Adjustment of pressure to reach a set mean nearest-neighbour distance for VFeC (P3m1)

This search determined the pressure at which the mean nearest-neighbour distance of VFeC (P3m1) equalled 1.9421 Å within 0.0006 Å, using SevenNet-0 in SevenNet. The runs were restricted to the following settings: 0, 2, 4 and 8 GPa.

At 0 GPa, the starting point, the result was 1.9534 Å.

It was known that pressure usually brings the atoms closer together. As the value was too high, 2 GPa was chosen next, and it gave 1.9504 Å.

A straight line through the last two runs reached the target at about 7.5 GPa. The nearest available setting, 8 GPa, gave 1.9417 Å.

This lay within the tolerance, and no further settings were tried.

Each of the runs described above appears in the table below, in the order in which it was made.

\begin{tabular}{lr}
\hline
pressure (GPa) & mean nearest-neighbour distance (Å) \\
\hline
0 & 1.9534 \\
2 & 1.9504 \\
8 & 1.9417 \\
\hline
\end{tabular}